At which pressure does the volume per atom of SnAsF (half-Heusler) reach 18.744 Å³, within 0.070 Å³? We answer this with PBE calculations in Quantum ESPRESSO. We can only run the calculation at 0, 1.5, 3 and 6 GPa. No other settings are available.

We start at 0 GPa. The result is 20.146 Å³. From physics we know that pressure lowers the volume per atom. The current value is too high, so we move to 1.5 GPa. The result is 19.740 Å³. Fit a straight line to the last two points. It predicts the target at about 5.2 GPa. So we try 6 GPa, which gives 18.744 Å³. This meets the target. The search is over after three runs.